We seek a crystal among 12 crystals that contain tantalum with a phonon-limited resistivity at 300 K of 22.7 μΩ cm, within 1.0 μΩ cm. The phonon-limited resistivity at 300 K is computed for one candidate at a time. The calculations use PBEsol in the unnamed plane-wave code. The Drude plasma energies below are taken from earlier calculations, one per candidate.

| candidate | structure | Drude plasma energy (eV) |
|---|---|---|
| TiTaW2 | P4mm | 6.76 |
| Ta2C | Pnnm | 3.38 |
| Ta2NbC3 | I4/mmm | 6.99 |
| TaMo2CN2 | P3m1 | 4.03 |
| TaWMoP3 | P3m1 | 4.57 |
| TaNiGe | P6_3mc | 2.72 |
| Zr2Ta2CN | P3m1 | 2.85 |
| TaW3 | Cmmm | 6.72 |
| TiTa2CN2 | P-6m2 | 4.49 |
| TaNbMoC2 | R3m | 5.64 |
| Ta2V2CN | P3m1 | 4.17 |
| TaNbC2 | P-4m2 | 5.65 |

We limit the rule to crystals that contain tantalum. For these, earlier results show that a higher Drude plasma energy mostly means a lower phonon-limited resistivity at 300 K. The next candidate is chosen accordingly. The first candidate is TaWMoP3. Its phonon-limited resistivity at 300 K comes out as 17.8 μΩ cm. The value is too low. We choose Ta2V2CN, whose Drude plasma energy is lower, at 4.17 eV. It returns 22.1 μΩ cm. This crystal fits. The search is complete after two runs.